Calculations with PBE in VASP 6.6.1 were used to find at which biaxial strain in the (0001) plane the mean nearest-neighbour distance of GaIn3N4 (P3m1) came to 2.0899 Å, within 0.0020 Å. At no setting other than -2, -1, 0, +1 and +2 % was a run possible.

A first calculation at 0 % yielded 2.0978 Å. The result up to this point was too high. Because stretching a crystal usually moves its atoms apart, the setting was changed to −2 %. This gave 2.0807 Å. A linear estimate from the last two runs gave about −0.9 %, and the calculation was therefore made at −1 %, the nearest setting, yielding 2.0891 Å. This met the tolerance, and the search stopped after three runs.

The runs described above are listed below in the order in which they were made.

\begin{tabular}{lr}
\hline
strain (\%) & mean nearest-neighbour distance (Å) \\
\hline
0 & 2.0978 \\
-2 & 2.0807 \\
-1 & 2.0891 \\
\hline
\end{tabular}